One candidate at a time, the minimum direct gap of 12 crystals that contain sulfur is calculated with TPSS in VASP until one comes to 0.906 eV, within 0.050 eV. Geometries were taken from a prior relaxation with PBE. The mean atomic mass of each candidate is already known and is listed below.

| candidate | structure | mean atomic mass (u) |
|---|---|---|
| ZnS | P6_3mc | 48.72 |
| MgCdSeS | Pmm2 | 61.94 |
| HfS2O6 | Pa-3 | 37.62 |
| NaBiSeS | I4_1md | 85.75 |
| Cd4SeS3 | P3m1 | 78.10 |
| Zn3CdS4 | R3m | 54.60 |
| CdS | P6_3mc | 72.23 |
| Cd2SeS | P-4m2 | 83.96 |
| SnS2 | Fd-3m | 60.94 |
| HgSO4 | F-43m | 49.44 |
| Pb2TeS | P4/mmm | 143.51 |
| ZnS | zinc blende | 48.72 |

Trend from earlier results, limited to crystals that contain sulfur: higher mean atomic mass, mostly smaller minimum direct gap. Candidates are picked accordingly.

First calculated: CdS, at 1.292 eV. The result exceeds the target. Next is a crystal with a higher mean atomic mass, Cd2SeS (83.96 u), which gives 0.909 eV. The target of 0.906 eV is met by Cd2SeS, at 0.909 eV, after two runs.